At which pressure does the minimum direct gap of SiSn3O8 (Cmmm) attain 1.740 eV, within a tolerance of 0.050 eV? This question is addressed by AM05 calculations in VASP. The geometries used here were obtained from an earlier relaxation with PBE. The available runs are restricted to settings of 0, 5, 10, 15 and 20 GPa.

At 0 GPa, the first result is 1.051 eV. A result that is too low at the outermost setting leaves only one direction open. The subsequent run therefore used 5 GPa, for which the value was 1.300 eV. A straight line through the last two runs reaches the target at approximately 13.8 GPa. The nearest available setting, 15 GPa, gives 1.754 eV. The result agrees with the target of 1.740 eV within the tolerance, which concludes the search.